For TaNb2B2 (P4/mbm), the task is to tune the biaxial strain in the (001) plane until the density is 9.746 g/cm³, within 0.030 g/cm³. Each setting is calculated with r2SCAN in VASP 6.6.1. The calculations can be done at 0, +1.5, +3 and +4.5 % and at no other settings.

The search begins at 0 %, with a result of 10.175 g/cm³.

Our current value was too high. Physics helps here: stretching a crystal usually lowers its density. That fixes the side of the next setting, +3 %, and the run there gave 9.754 g/cm³. The value is within the tolerance, and we stopped the search at this point, after two runs in total.